Target: a mean nearest-neighbour distance of 1.870 Å for AlGaO3 (R3c), within 0.001 Å. The setting to vary is the biaxial strain in the (0001) plane. All runs use PET-MAD-S 1.6 in UPET. Only -1, -0.5, 0, +0.5 and +1 % can be used. Other settings are not available for runs.

At 0 %, the first calculation gives 1.880 Å. The value so far is too high. It is known that stretching a crystal usually moves its atoms apart. The next setting is therefore −1 %. It gives 1.869 Å. The result meets the target of 1.870 Å within the tolerance. The search stops after two runs.